# Progress on adjusting pressure to bring the minimum optical phonon frequency of NbNiSi (half-Heusler) to a target value

The question for NbNiSi (half-Heusler) is at which pressure its minimum optical phonon frequency reaches 266.08 cm⁻¹, within 0.70 cm⁻¹. We answer it with LDA calculations in GPAW 26.7.0. The setup allows runs at 0, 1.5, 3, 4.5 and 6 GPa only, and nothing in between.

The first run, at 6 GPa, gives 280.37 cm⁻¹. The first run already used the setting at the end of the range, and its value came out too high. Only settings on one side remain, so the next run used 3 GPa, which gave 273.61 cm⁻¹. The last two runs define a straight line that crosses the target at about −0.3 GPa. At 0 GPa, the closest setting we can use, the result is 266.25 cm⁻¹. The value is within the tolerance, and we stopped the search at this point, after three runs in total.

The table below lists all runs described above, in the order in which they were made.

\begin{tabular}{lr}
\hline
pressure (GPa) & min. optical phonon at Γ (cm⁻¹) \\
\hline
6 & 280.37 \\
3 & 273.61 \\
0 & 266.25 \\
\hline
\end{tabular}